Worked example: searching crystals of three elements for a target maximum zone-centre phonon frequency without LO shift

Here is a search problem. Which of these 9 crystals of three elements has a maximum zone-centre phonon frequency without LO shift of 353 cm⁻¹ to within 10 cm⁻¹? We answer it with CP2K 2026.2 at the PBE level, one candidate after another.

We start from the volume per atom of the candidates, which earlier calculations provide:

| candidate | structure | volume per atom (Å³) |
|---|---|---|
| LaPd2Ge2 | I4/mmm | 20.094 |
| SrHfS3 | P3m1 | 23.821 |
| BaSnO3 | cubic perovskite | 14.849 |
| Cd3Se2S | I-4m2 | 28.741 |
| Ti2BrN | P-6m2 | 13.898 |
| Ba3Sc2S6 | I4/mmm | 28.426 |
| SrCuSb | half-Heusler | 26.742 |
| TaWS8 | P422 | 18.832 |
| SiSnC2 | P-4m2 | 13.286 |

To choose the next candidate, we use a trend from earlier results for crystals of three elements: where the volume per atom is larger, the maximum zone-centre phonon frequency without LO shift is mostly lower.

As a first try we take Cd3Se2S. The calculated maximum zone-centre phonon frequency without LO shift is 245 cm⁻¹.

Being below the target, the result points to a smaller volume per atom. For SrHfS3 (volume per atom 23.821 Å³), the calculation gave 348 cm⁻¹.

The result is close enough, so the search can stop here with this crystal.